The aim is to find, among 10 crystals that contain aluminium, one with an estimated Vickers hardness of 5.7 GPa to within 0.5 GPa. I compute the estimated Vickers hardness for one candidate at a time using PET-OMat-S in UPET 0.3.1.

From earlier calculations, I have the following values of formation energy for the candidates.

```
candidate	formation energy (eV/atom)
Al2InAsP2 (I-4m2)	-0.44
AlGa3Sb2As2 (Fmm2)	-0.23
AlGaInSb3 (Pmm2)	-0.12
AlGa5As2P4 (Cm)	-0.41
AlGa2B3N6 (Cm)	-0.65
Al2AsP (Pm)	-0.55
AlGaIn2Sb2As2 (Pmm2)	-0.19
AlGa5N6 (R3)	-0.68
Al8SbAs7 (Pmm2)	-0.43
Al3BAs4 (P-43m)	-0.24
```

In earlier results for crystals that contain aluminium, candidates with a higher formation energy mostly showed a lower estimated Vickers hardness. I choose the next candidate accordingly.

I begin with AlGaInSb3 and find an estimated Vickers hardness of 3.5 GPa. The value lies below the target, so I select AlGaIn2Sb2As2, with a lower formation energy of -0.19 eV/atom. I find 3.9 GPa. A straight line through the last two results puts the target at a formation energy of about -0.51 eV/atom. Of the remaining candidates, Al2AsP (-0.55 eV/atom) comes closest and gives 6.5 GPa. Drawing a straight line through the two most recent results, I place the target at a formation energy of about -0.44 eV/atom. Among those left, Al2InAsP2 (-0.44 eV/atom) lies nearest and gives 5.8 GPa. I therefore take this crystal as the one I was looking for, since its result meets the target within the tolerance. In total I made four runs.